The question was at which strain along [100] under uniaxial stress the volume per atom of Sb2S3 (C2/m) reached 22.968 Å³, within 0.020 Å³. I answered it with calculations using SevenNet-0+D3(BJ) in SevenNet. I was limited to runs at -4.5, -3, -1.5 and 0 %, so no intermediate settings were tried.

The starting point was 0 %, and the run there gave 23.086 Å³. With the result too high, I used the fact that stretching a crystal usually gives it more volume to pick the side of the next step. -1.5 % gave 22.960 Å³.

The result was within the tolerance, which ended the search after two runs. An interpolation between the calculated points gave about -1.40 % for exactly 22.968 Å³.